Here the density of GeSb2Te2Se2 (R-3m) should come out at 6.51 g/cm³, within 0.02 g/cm³. The unknown is the biaxial strain in the (0001) plane. We search for it with r2SCAN runs in VASP. Only a fixed set of settings is allowed: -3, -1.5, 0, +1.5 and +3 %.

At −1.5 %, the starting point, the value is 6.43 g/cm³. The current value is too low. It is known that stretching a crystal usually lowers its density. This points towards −3 %, which gives 6.51 g/cm³. That is close enough to 6.51 g/cm³. The search stops after two runs.